Matching a required effective hole mass within crystals of space group I-4m2

This section searches 11 crystals of space group I-4m2 for an effective hole mass of 5.8 mₑ ± 0.1 mₑ. Calculations use LDA in GPAW, one candidate at a time.

The table lists the band gap of every candidate, taken from earlier calculations.

<table>
<tr><th>candidate</th><th>band gap (eV)</th></tr>
<tr><td>HfTiO4</td><td>2.268</td></tr>
<tr><td>MgCd2Te2S</td><td>1.071</td></tr>
<tr><td>AlGa2AsP2</td><td>1.342</td></tr>
<tr><td>GaTlF4</td><td>3.277</td></tr>
<tr><td>YTaSiGeO8</td><td>3.557</td></tr>
<tr><td>ZrTiO4</td><td>2.292</td></tr>
<tr><td>Al2GaP3</td><td>1.438</td></tr>
<tr><td>Al2GaSbAs2</td><td>0.974</td></tr>
<tr><td>Al2InP2N</td><td>0.335</td></tr>
<tr><td>Hf2TiSiO8</td><td>3.832</td></tr>
<tr><td>TiSi2C3</td><td>0.787</td></tr>
</table>

For crystals of space group I-4m2, earlier results indicate that the effective hole mass is mostly larger where the band gap is larger. Candidates are selected accordingly.

1. The first candidate is YTaSiGeO8. Its effective hole mass is 2.4 mₑ.
2. Since the value is below the target, Hf2TiSiO8 is chosen for its larger band gap (3.832 eV). Result: 5.9 mₑ.

This crystal is the one that was looked for.